# Target volume per atom for CsCl (CsCl type) and the biaxial strain in the (111) plane that gets there

For CsCl (CsCl type), at which biaxial strain in the (111) plane does the volume per atom come to 33.45 Å³ within 0.06 Å³? This is settled by PBEsol calculations in VASP. For reference, the available settings are -1.5, -0.75, 0, +0.75 and +1.5 %, and no others.

The first run, at 0 %, gives 33.74 Å³. −0.75 % was chosen next because stretching a crystal usually gives it more volume and the last value was too high. It comes out at 33.45 Å³. That is near enough to 33.45 Å³. Search finished after two runs.